### Which of the crystals that contain cadmium has the wanted formation energy

The task is to find which of 13 crystals that contain cadmium has a formation energy of -1.12 eV/atom, to within 0.07 eV/atom. We work through the candidates one by one. The calculations use PBE in VASP. The table below gives the known mean atomic mass of every candidate.

\begin{tabular}{lrr}
\hline
candidate & structure & mean atomic mass (u) \\
\hline
CdHgC2S6 & R-3 & 52.94 \\
Ca2Mg2CdCuS6 & P31m & 41.42 \\
CdHg6Te5Se2 & R3m & 150.85 \\
CdSnSb2 & R3m & 118.66 \\
Cd2Sn2Te3Se & P4/mmm & 115.50 \\
CdCoO3 & R-3 & 43.87 \\
DyCd3Fe8 & R3m & 78.87 \\
Li6CdO4 & P4\_2/nmc & 19.82 \\
Pr2CdNi2 & P4/mbm & 102.32 \\
SrCdP & P-6m2 & 77.00 \\
ZnCdGe2O6 & R3 & 41.90 \\
ZnGa4CdO8 & F-43m & 41.76 \\
CdNi3C & Pm-3m & 60.10 \\
\hline
\end{tabular}

Among crystals that contain cadmium, a higher mean atomic mass mostly goes with a higher formation energy. This is known from earlier results. It guided my choice.

Our first candidate is Pr2CdNi2, with a calculated formation energy of -0.35 eV/atom. Since the result is too high, we look for a lower mean atomic mass. CdNi3C has 60.10 u. Its result is -0.01 eV/atom. For CdNi3C, the result went the wrong way. The rule of thumb does not hold here. The mean atomic mass alone does not decide the result. The search goes on. Since the result is too high, we look for a lower mean atomic mass. Li6CdO4 has 19.82 u. Its result is -1.71 eV/atom. A linear estimate from the last two results gives a mean atomic mass of about 33.80 u. Ca2Mg2CdCuS6 is the closest of the remaining candidates, with 41.42 u. It gives -1.13 eV/atom. This is within the tolerance. So this crystal is the one, found after four runs.